It was to be found at which biaxial strain in the (001) plane the density of TiPtSi (half-Heusler) comes to 8.887 g/cm³, within 0.008 g/cm³. For this, calculations were run with PBE in VASP. Only -2.4, -1.6, -0.8 and 0 % are available as settings for these runs.

At -0.8 %, the first run gave 8.837 g/cm³.

Because the result so far was too low and stretching a crystal usually lowers its density, -1.6 % was chosen next. It gave 8.892 g/cm³.

This agrees with the target of 8.887 g/cm³ within the tolerance. In total, two runs were made.